The question was what share of Pb replaced by Ge brings the density of SnPb3Se4 (Pm-3m) to 7.0 g/cm³, give or take 0.1 g/cm³. I searched for the answer with r2SCAN in the unnamed plane-wave code. I can't choose the setting freely. The runs can be done at 0, 33.3, 66.7 and 100 % and at no other values.

Starting at 100 %, I got a value of 5.7 g/cm³.

The value from my first run was too low, and that run had used the last setting available in that direction. That left one side only, so I tried 33.3 % and got 7.0 g/cm³. This meets the target of 7.0 g/cm³ within the tolerance, and I ended the search after two runs.